## Finding the biaxial strain in the (111) plane at which AgCl (rock salt) has the desired volume per atom

To find the biaxial strain in the (111) plane at which AgCl (rock salt) has a volume per atom of 20.217 Å³ (within 0.005 Å³), I ran PBEsol calculations in Quantum ESPRESSO 7.5. Only 0, +0.8, +1.6 and +2.4 % are available as settings for the runs.

The first run is at +2.4 % and gives 20.325 Å³.
So far the value is too high. The next setting follows from the fact that stretching a crystal usually gives it more volume, which points to +0.8 %. Its result is 20.263 Å³.
Drawing a straight line through the last two results gives roughly -0.39 %. The next run is at 0 %, the nearest available setting, and gives 20.220 Å³.
The value is acceptably close to 20.217 Å³, so no further runs are needed.